Looking for the right mean nearest-neighbour distance among crystals of space group I4/mmm

Among 11 crystals of space group I4/mmm, we calculate the mean nearest-neighbour distance of one candidate at a time with vdW-DF in SIESTA, looking for one within 0.0100 Å of 2.1173 Å. The table below gives the mean atomic mass, which is known for all candidates:

| candidate | mean atomic mass (u) |
|---|---|
| CsRb3I2Br2 | 100.37 |
| Ti2VN3 | 31.45 |
| Ba2SnO4 | 65.34 |
| ZrPb2O4 | 81.37 |
| Ba2ZrO4 | 61.41 |
| Ba2HfO4 | 73.88 |
| Hf4TiN5 | 83.19 |
| Ba2TiO4 | 55.22 |
| Ba2PbO4 | 77.98 |
| Sr2AgO4 | 49.59 |
| Zr2N2O | 45.29 |

Among crystals of space group I4/mmm, a higher mean atomic mass has mostly gone together with a larger mean nearest-neighbour distance in earlier results. That helps decide which candidate to try.

The search begins with Ba2ZrO4, giving 2.3014 Å. The value lies above the target. A crystal with a lower mean atomic mass should help, so Sr2AgO4 (49.59 u) is next, giving 2.2037 Å. The linear estimate from the last two results is a mean atomic mass of about 39.14 u. That makes Zr2N2O, with 45.29 u, the nearest remaining match, and it gives 2.0670 Å. Here the search runs out of options. The results and the rule behind the search agree that the mean atomic mass should lie between 45.29 u and 49.59 u, and no candidate we have not yet tried comes within those bounds. For comparison, Zr2N2O got closest, at 2.0670 Å.